Using CP2K 2026.2 with PBE, a series of runs for Nb2SiC (Pmmn) was made to locate the pressure that gives a volume per atom of 13.576 Å³ to within 0.040 Å³. At 0, 3, 6 and 12 GPa, and at no other setting, runs could be performed.

The first run, at 0 GPa, gives 14.390 Å³.

Because pressure lowers the volume per atom, a result that is too high points to 3 GPa as the next setting. That run gives 14.163 Å³.

Joining the last two runs by a straight line gives an estimate of about 10.8 GPa, and the closest setting that can be used, 12 GPa, gives 13.578 Å³.

Since this is within the tolerance, no further runs are needed, and the search is complete after three runs.

Below, the complete set of runs described in this section is given in the sequence in which they were made.

| pressure (GPa) | volume per atom (Å³) |
|---|---|
| 0 | 14.390 |
| 3 | 14.163 |
| 12 | 13.578 |